## Crystals that contain oxygen: selection by minimum direct gap

Among 15 crystals that contain oxygen, a crystal is sought whose minimum direct gap is 2.282 eV, within 0.200 eV. Each candidate is calculated in turn with PBEsol, using VASP.

Values of formation energy from prior calculations are available for all candidates:

```
candidate	formation energy (eV/atom)
CaPbO2 (P-6m2)	-1.9234
HfSnO4 (P-4m2)	-2.6356
SiGeSn2O8 (Cmmm)	-1.9521
BiSbO3 (R-3)	-1.2787
BaSrTi2O6 (R3m)	-3.2670
Cs2Sn2O3 (R-3m)	-1.4864
SrGeTeO6 (P312)	-1.9328
Zr2SnPb3O9 (Cmmm)	-2.1868
Zn2GePb2O8 (C2/m)	-1.1805
InCo3O6 (R3)	-1.1971
CaSO4 (F-43m)	-2.2049
NbSbO4 (Pnna)	-2.2370
NaScSn2O6 (P4/mmm)	-1.8916
TaAl2SbO8 (P2)	-2.6174
ZrHfSiGeO8 (I-4m2)	-2.9584
```

Among crystals that contain oxygen, a higher formation energy has in earlier results mostly gone with a smaller minimum direct gap. The search makes use of this.

1. Starting with ZrHfSiGeO8, the result is 4.831 eV.
2. This is too high, so a crystal with a higher formation energy is taken next: NaScSn2O6, whose formation energy is −1.8916 eV/atom. It gives 2.310 eV.

This crystal fulfils the requirement. No further candidates are examined.